Adjusting biaxial strain in the (0001) plane to reach a target volume per atom for NbN (WC type)

Search over biaxial strain in the (0001) plane for NbN (WC type): the volume per atom should come to 11.322 Å³ within 0.030 Å³. Calculations: PET-MAD-S 1.6, UPET. Only the settings -1, 0, +1 and +2 % are open for runs.

Starting at 0 %, the result is 10.962 Å³. The last result is too low, and stretching a crystal usually gives it more volume. The next run therefore uses +2 % and gives 11.326 Å³. That is near enough to 11.322 Å³, so the search ends after two runs. Between the runs, an interpolation puts exactly 11.322 Å³ at about +1.98 %.